We are looking for a band gap of 0.567 eV, within 0.070 eV, among 11 crystals that contain selenium. The band gap is calculated for one crystal at a time, with HSE06@PBE in GPAW 26.7.0. The structures used here were relaxed beforehand with PBE. For every candidate the mean atomic mass is already known. Here it is:

| candidate | mean atomic mass (u) |
|---|---|
| KBiP2Se6 (P2_1) | 78.39 |
| Mg3HgSeS3 (P3m1) | 56.08 |
| Ca3Se2S (P3m1) | 51.71 |
| MgCd3Se4 (P-43m) | 84.68 |
| BiSb3Te5Se (Cm) | 129.12 |
| ZrHfSe4 (P2_1/m) | 97.60 |
| SrAgSeBr (P4/nmm) | 88.59 |
| Zn3HgSe2S2 (P3m1) | 77.35 |
| Zn3CdTe2Se2 (Cmm2) | 90.21 |
| Ag2GePbSe4 (I-4) | 101.43 |
| Cd6Se5S (P3m1) | 91.78 |

Earlier results for crystals that contain selenium show that those with a higher mean atomic mass mostly have a smaller band gap. We use this to guide the choice.

Starting with Mg3HgSeS3, we get 1.619 eV.

Too high a result points to a higher mean atomic mass, and SrAgSeBr, at 88.59 u, is calculated next, yielding 1.494 eV.

That's above the target. Next is BiSb3Te5Se, whose mean atomic mass is higher at 129.12 u, and it gives 0.607 eV.

That matches the target of 0.567 eV, so the search ends with this crystal.